Search over pressure for Zr2HfCN2 (P3m1). Target mean nearest-neighbour distance: 2.2902 Å within 0.0010 Å. Each run is a PBE calculation in VASP. The choice is limited to 0, 2, 4, 6 and 8 GPa. Runs at other settings are not possible.

Starting point: 0 GPa. Result: 2.2923 Å.
Current value: too high. Since pressure usually brings the atoms closer together, the search moves toward 2 GPa. The run at 2 GPa gives 2.2867 Å.
Result: no available setting fits. The target of 2.2902 Å falls between 0 GPa and 2 GPa. Neither result is within the tolerance. Best result: 0 GPa, with 2.2923 Å. A straight line between the two would hit the target near 0.8 GPa.